For ZrTa3Si4 (Pmm2), the mean nearest-neighbour distance is to be brought to 2.631 Å within 0.004 Å by choosing the pressure. Runs use LDA in VASP 6.6.1. The choice is restricted to 0, 4, 8 and 12 GPa.

First run at 12 GPa: the result is 2.552 Å. The value so far is too low. Since pressure usually brings the atoms closer together, the next setting is 8 GPa, on the side this points to. It gives 2.564 Å. The last step went the right way but not far enough. Next is 0 GPa, which gives 2.629 Å. This is close enough, and the search ends.

Table of runs, in order of calculation.

<table>
<tr><th>pressure (GPa)</th><th>mean nearest-neighbour distance (Å)</th></tr>
<tr><td>12</td><td>2.552</td></tr>
<tr><td>8</td><td>2.564</td></tr>
<tr><td>0</td><td>2.629</td></tr>
</table>